At which strain along [001] under uniaxial stress does the volume per atom of MoTeS (Cm) reach 21.594 Å³, within 0.020 Å³? Calculations with LDA in CP2K answer this. Calculations can be done at 0, +1.5, +3 and +4.5 % and at no other setting.

The search begins at +4.5 %, with a result of 21.691 Å³. It is known that stretching a crystal usually gives it more volume. With the current value too high, the search continues at +3 %, which yields 21.590 Å³. This is within the tolerance, and the search ends.